Strain along [010] under uniaxial stress and the mean nearest-neighbour distance of LiYO2 (P2_1/c): locating a target value

We want the mean nearest-neighbour distance of LiYO2 (P2_1/c) to be 1.9599 Å, within 0.0020 Å. The question is which strain along [010] under uniaxial stress gives this. Calculations with PET-OMAD-S in UPET 0.3.1 answer it. The allowed settings are -3.6, -2.4, -1.2 and 0 %. We cannot run a calculation at any other setting.

The first setting is 0 %. The value there is 1.9933 Å. We have a value that is too high. It is known that stretching a crystal usually moves its atoms apart. This points to -2.4 % as the next setting. That run gives 1.9702 Å. The last two runs define a straight line. On it, the target lies at roughly -3.5 %. The closest setting we can use is -3.6 %, which gives 1.9600 Å. The result lies within the tolerance. We are done after three runs.

All runs so far are collected in the following table, in order.

| strain (%) | mean nearest-neighbour distance (Å) |
|---|---|
| 0 | 1.9933 |
| -2.4 | 1.9702 |
| -3.6 | 1.9600 |